**Progress on finding the strain along [001] under uniaxial stress that gives YAlO3 (Imma) the wanted mean nearest-neighbour distance**

For YAlO3 (Imma) we set out to find the strain along [001] under uniaxial stress at which its mean nearest-neighbour distance reaches 1.957 Å, within 0.001 Å, by calculation with PBEsol in ABINIT. The set of settings we were able to run comprises -0.75, 0, +0.75 and +1.5 % and nothing else.

A first run at 0 % yielded 1.953 Å. The value obtained so far was too low, and since stretching a crystal usually moves its atoms apart, the search moved to +1.5 %, which gave 1.962 Å. The last two runs, joined by a straight line, point to about +0.67 %. At +0.75 %, the nearest setting we could use, the calculation gave 1.957 Å. Since this is within the tolerance, the search was complete.